Our goal is a crystal with an ionisation energy of 3.3 eV, within 0.1 eV, among 13 films with (11-20) faces. With PBE in CP2K, we calculate one candidate at a time until we find one. Before these calculations, all structures were relaxed with a different method, LDA.

From earlier calculations we know the band gap of each candidate, and these values are collected in the table that follows.

| candidate | crystal structure | film | band gap (eV) |
|---|---|---|---|
| Ga3SbAsP(11-20) | P3m1 | 4.0 Å | 1.53 |
| NaNbO3(11-20) | R3c | 10.8 Å | 2.64 |
| Li5Br2Cl3(11-20) | R-3m | 3.6 Å | 4.88 |
| GaAlSb2(11-20) | R3m | 4.3 Å | 1.23 |
| RbScO2(11-20) | R-3m | 8.0 Å | 2.22 |
| InN(11-20) | wurtzite | 7.0 Å | 0.55 |
| LuScO3(11-20) | P3m1 | 5.1 Å | 2.62 |
| CaZn2Sb2(11-20) | P-3m1 | 4.4 Å | 1.29 |
| MgGeO3(11-20) | R-3 | 9.8 Å | 2.76 |
| Hg2AsI(11-20) | R3m | 8.9 Å | 1.33 |
| CaHfO2F2(11-20) | R3m | 5.5 Å | 4.53 |
| LiGaO2(11-20) | R-3m | 8.7 Å | 2.75 |
| ZnS(11-20) | R3m | 7.5 Å | 2.81 |

Among films with (11-20) faces, earlier results show that the ionisation energy is mostly higher when the band gap is larger, which gives us a sensible order in which to test the candidates.

The first candidate is LuScO3(11-20), and the calculation gives 4.0 eV.

The result lies above the target. Following the rule of thumb, we pick a crystal whose band gap is smaller, namely RbScO2(11-20) (2.22 eV), and obtain 3.3 eV.

This matches the target of 3.3 eV, so the search stops after two runs.